## Search among crystals of space group P-43m for a target maximum zone-centre phonon frequency without LO shift

Sought is the crystal among 10 crystals of space group P-43m with a maximum zone-centre phonon frequency without LO shift of 153.7 cm⁻¹, within 30.0 cm⁻¹. The maximum zone-centre phonon frequency without LO shift is calculated one candidate at a time with PET-OMAD-S in UPET 0.3.1.

The candidates are listed with their known mean atomic mass.

| candidate | mean atomic mass (u) |
|---|---|
| SiGe7 | 67.1 |
| Na2Cd3Te4 | 99.3 |
| Li3VTe4 | 72.8 |
| In7Au4Pd | 141.5 |
| GaAl3As4 | 56.3 |
| Si3C5 | 18.0 |
| In7CuAu4 | 137.9 |
| InB3P4 | 33.9 |
| Al4PN3 | 22.6 |
| SnC7 | 25.3 |

In choosing among the candidates, use is made of the observation that, for crystals of space group P-43m, a higher mean atomic mass mostly goes with a lower maximum zone-centre phonon frequency without LO shift.

Li3VTe4 is calculated first, giving 370.6 cm⁻¹.

Since the value is too high, Na2Cd3Te4 is calculated next for its higher mean atomic mass of 99.3 u. The result is 226.7 cm⁻¹.

The result is too high. In7CuAu4, whose mean atomic mass is higher at 137.9 u, follows and gives 161.8 cm⁻¹.

With three runs made in total, this crystal is identified as the one sought.